**Finding a given ionisation energy among films that contain cadmium**

We look for an ionisation energy of 6.28 eV, within 0.09 eV, among 13 films that contain cadmium. Each candidate gets its own LDA calculation in VASP. Before these calculations, the structures had been relaxed with PBEsol. The table lists the band gap of each candidate from earlier calculations.

```
candidate	crystal structure	film	band gap (eV)
HgCdSe2(11-20)	P3m1	8.7 Å	1.02
CdHgTeSe(11-20)	P3m1	8.9 Å	0.94
CdGeAs2(110)	I-42d	6.3 Å	0.31
ZnCd2SeS2(100)	I-4m2	4.1 Å	1.86
Cd2SnO4(010)	Pbam	14.9 Å	0.52
Zn3CdHgSe5(100)	Imm2	8.2 Å	1.10
CdCN2(110)	I-42d	10.3 Å	2.14
SrCdSnH2(11-20)	P3m1	9.5 Å	0.51
Cd5Te4Se(010)	R3m	4.5 Å	1.86
SrCdF4(11-20)	R-3m	7.9 Å	3.92
BaCdAsF(100)	P4/nmm	10.9 Å	0.79
CdO(10-10)	wurtzite	15.7 Å	0.15
CdSnO3(0001)	R-3	20.0 Å	1.36
```

Among films that contain cadmium, those with a larger band gap mostly have a higher ionisation energy. We use this trend to choose the next candidate. First comes Zn3CdHgSe5(100). The calculated ionisation energy is 5.64 eV. Below target. We move to a larger band gap and calculate ZnCd2SeS2(100), at 1.86 eV. This gives 5.83 eV. By a linear estimate, the target corresponds to a band gap of about 3.66 eV. Among those left, SrCdF4(11-20) (3.92 eV) is closest. The calculation gives 7.01 eV. Above target. We move to a smaller band gap and calculate CdCN2(110), at 2.14 eV. This gives 6.28 eV. This is within the tolerance. The search is complete.